## Finding a desired elastic constant C12 among crystals of three elements

The goal is an elastic constant C12 of 102.2 GPa, within 6.0 GPa. We test 12 crystals of three elements one by one, using PET-MAD-S 1.6+D3(BJ) in UPET 0.3.1.

Known values of mean nearest-neighbour distance from earlier calculations:

| candidate | mean nearest-neighbour distance (Å) |
|---|---|
| GaCuSe2 (I-42d) | 2.402 |
| Si3C3N8 (R-3m) | 1.622 |
| YAgSe2 (P3m1) | 2.663 |
| ZnMoN2 (P6_3/mmc) | 2.119 |
| ZnCd2Cl6 (P-3m1) | 2.581 |
| Hg7Se3S4 (R3m) | 2.587 |
| SrZrO3 (cubic perovskite) | 2.237 |
| In2SeS (P-3m1) | 2.583 |
| CsYF4 (R-3m) | 2.344 |
| SrV2O6 (Fm-3m) | 1.948 |
| HfSiO4 (F-43m) | 1.666 |
| V3Al3N8 (R-3m) | 1.860 |

Among crystals of three elements, those with a larger mean nearest-neighbour distance mostly have a lower elastic constant C12, according to earlier results. The search uses this trend.

For V3Al3N8, the first candidate, the elastic constant C12 is 125.1 GPa.

Since the value is too high, we try SrV2O6. Its mean nearest-neighbour distance of 1.948 Å is larger. The result is 100.4 GPa.

This crystal matches the target of 102.2 GPa. No further candidates are needed.